# A crystal with a specified density of states near the Fermi level from among crystals of space group P-6m2

The aim was to identify, among 12 crystals of space group P-6m2, a crystal whose density of states near the Fermi level is 1.454 states/eV per atom to within 0.030 states/eV per atom, with each candidate calculated in turn by PBE in VASP.

Table entries below give the mean nearest-neighbour distance of each candidate as known from earlier calculations.

| candidate | mean nearest-neighbour distance (Å) |
|---|---|
| Sc2CuSiN4 | 1.959 |
| LiY6In | 3.388 |
| Ru3Mo | 2.682 |
| Cu2PdSn | 2.523 |
| TiNb4C2N3 | 2.215 |
| MnZn3 | 2.652 |
| Pt4Si3Ge3 | 2.527 |
| YCo4Si | 2.456 |
| PtRu5 | 2.642 |
| Sc2TaBiN4 | 2.262 |
| TiMoGe2 | 2.652 |
| Nb2AsP | 2.568 |

Since earlier results for crystals of space group P-6m2 show that a larger mean nearest-neighbour distance mostly goes with a higher density of states near the Fermi level, the candidates are chosen with this in mind.

1. The search starts with TiNb4C2N3, which yields a density of states near the Fermi level of 0.514 states/eV per atom.
2. The value lies below the target, and the next candidate, LiY6In, has a larger mean nearest-neighbour distance of 3.388 Å. It yields 1.455 states/eV per atom.

With this result, the search has found the crystal it was looking for, after two runs.